Searching among crystals that contain titanium for a particular maximum zone-centre phonon frequency without LO shift

Using PET-OMat-S in UPET 0.3.1, I searched 10 crystals that contain titanium for a maximum zone-centre phonon frequency without LO shift of 296.1 cm⁻¹, within 20.0 cm⁻¹, one calculation at a time.

I started from the known mean atomic mass of each candidate:

\begin{tabular}{lr}
\hline
candidate & mean atomic mass (u) \\
\hline
TiRu2WN2 (P4mm) & 77.0 \\
TiTaVC3 (P3m1) & 52.6 \\
TiSi4GeN8 (I-4) & 24.6 \\
HfTiOs2As2 (Amm2) & 126.1 \\
Ti3IrSi4 (Pm) & 56.0 \\
TiAl2Pt (P4/mmm) & 74.2 \\
Ti2VMoO8 (Cmm2) & 30.9 \\
Ti8CN7 (Cmmm) & 30.8 \\
Ti3Mo2N5 (Immm) & 40.6 \\
TiTa2C2 (R-3m) & 86.8 \\
\hline
\end{tabular}

In earlier results for crystals that contain titanium, a higher mean atomic mass is mostly paired with a lower maximum zone-centre phonon frequency without LO shift. I used that pattern to decide which candidate to try. I started with TiSi4GeN8, which gives 882.5 cm⁻¹. Since the value is too high, I chose HfTiOs2As2, with a mean atomic mass of 126.1 u, which is higher. The result is 288.6 cm⁻¹. This is the crystal I was looking for, and the search ends after two runs.